### Selection by in-plane Young's modulus within single layers

Among 14 single layers, a crystal is sought whose in-plane Young's modulus lies within 4 N/m of 148 N/m. The in-plane Young's modulus is obtained candidate by candidate from PBE calculations in GPAW 26.7.0.

The candidates and their mean nearest-neighbour distances, as known from earlier calculations, are summarised below.

```
candidate   mean nearest-neighbour distance (Å)
InTe                                       2.84
In2Se3                                     2.73
PtO2                                       2.05
NbTeSe                                     2.68
Al2TeSe                                    2.57
SiGe3C4                                    1.83
Hf3TeSe2S3                                 2.62
MoSe2                                      2.54
SnBiSbTe4                                  3.10
SnTe                                       2.91
GeSb2Se4                                   2.79
W3Te2Se4                                   2.59
ZrSe2                                      2.70
WMoSeS3                                    2.43
```

Within single layers, earlier results suggest that the in-plane Young's modulus is mostly lower where the mean nearest-neighbour distance is larger. The candidates are chosen with this in mind.

The search started from PtO2, for which the calculated in-plane Young's modulus is 132 N/m.

The result lies below the target. Accordingly, SiGe3C4 was selected, whose mean nearest-neighbour distance of 1.83 Å is smaller. Its calculation yielded 146 N/m.

This crystal is therefore the one sought, and the search is concluded after two runs.